### Selection of a crystal with a given formation energy from a set of crystals that contain tellurium

Which of 10 crystals that contain tellurium has a formation energy of -0.443 eV/atom, to within 0.010 eV/atom, is determined by calculating one candidate after another with PET-OMAD-S in UPET.

The table below summarizes the mean atomic mass of each candidate, which does not need to be calculated.

```
candidate     structure  mean atomic mass (u)
NaGaTeSe         P4/mmm                    75
Ge3SnTe4         P4/mmm                   106
Zn4Te3Se            R3m                    90
PdPtTe2          P2_1/m                   139
Ga2Tl2Te2SeS         Pm                   114
RhTe2              Pnnm                   119
AuBiTe2            P3m1                   165
AuGe2SbTe5         P3m1                   122
HgSnTeSe         P4/mmm                   131
Cd4TeS3            R-3m                    84
```

Earlier results for crystals that contain tellurium show that those with a higher mean atomic mass mostly have a higher formation energy. This was used to guide the choice of candidates. The search is started with AuBiTe2, which gives 0.081 eV/atom. This result is too high, so a crystal with a lower mean atomic mass is taken next: Cd4TeS3, with a mean atomic mass of 84 u. It gives -0.449 eV/atom. This is within the tolerance of the target, -0.443 eV/atom, and this crystal is therefore identified as the one sought. The search ended after two runs.